Target: an electron affinity of 2.6 eV, within 0.1 eV, for one of 8 films that contain scandium. Calculations are done one at a time with PBE in GPAW.

The table below gives the mean nearest-neighbour distance of the candidates as found in earlier calculations.

| candidate | crystal structure | film | mean nearest-neighbour distance (Å) |
|---|---|---|---|
| Sc2GeTe4(100) | I-4m2 | 8.9 Å | 2.81 |
| Sc2InN3(110) | I4/mmm | 4.6 Å | 2.17 |
| ScAl3O6(10-10) | P-3m1 | 10.9 Å | 1.88 |
| Li2ScBiS4(010) | C2/m | 5.7 Å | 2.47 |
| ScAlN2(110) | P4/mmm | 6.5 Å | 2.08 |
| ScTaPd2Sn2(11-20) | R3m | 4.5 Å | 2.63 |
| ScTaO4(001) | P2/c | 7.7 Å | 1.94 |
| Sc2Te2Se(11-20) | P-6m2 | 4.4 Å | 2.70 |

For films that contain scandium, earlier results link a larger mean nearest-neighbour distance with a larger electron affinity in most cases. Candidates are picked with this in mind.

The first calculation, for Sc2GeTe4(100), gives 4.2 eV. The result is above target. Next comes ScAlN2(110), whose mean nearest-neighbour distance is smaller at 2.08 Å, and it gives 2.4 eV. The last two results, joined by a straight line, point to a mean nearest-neighbour distance of about 2.16 Å. Taking Sc2InN3(110), at 2.17 Å, gives 3.1 eV. Search ends without a match. From the results so far and the rule guiding the search, the wanted crystal should have a mean nearest-neighbour distance between 2.08 Å and 2.17 Å, but none of the untried candidates falls in that range. Closest result: ScAlN2(110), with 2.4 eV. Total: three runs.